A target Fermi velocity among crystals of space group R-3m

Among 10 crystals of space group R-3m, we search for one with a Fermi velocity of 4.42 ×10⁵ m/s within 0.30 ×10⁵ m/s. Candidates are computed one by one using PBE in GPAW 26.7.0.

The table below lists the known mean atomic mass of every candidate.

| candidate | mean atomic mass (u) |
|---|---|
| YTaS2 | 83.49 |
| Ru2N | 72.05 |
| SnBi | 163.84 |
| AlAgTe2 | 97.51 |
| MnCoO2 | 36.47 |
| NaVS2 | 34.51 |
| AlInBi2 | 139.94 |
| ZnCdTe2 | 108.25 |
| LuRuS2 | 85.04 |
| V2PN | 36.72 |

Among crystals of space group R-3m, a higher mean atomic mass has mostly gone with a higher Fermi velocity in earlier results. The choice of candidates follows this trend. First in line is ZnCdTe2, with a Fermi velocity of 5.36 ×10⁵ m/s. Next is AlAgTe2, whose mean atomic mass of 97.51 u is lower. Its result is 5.16 ×10⁵ m/s. From a straight line through the two latest points, the target lies near a mean atomic mass of 57.77 u. We calculate Ru2N, at 72.05 u, and obtain 4.25 ×10⁵ m/s. Since this agrees with the target of 4.42 ×10⁵ m/s, the search ends with this crystal.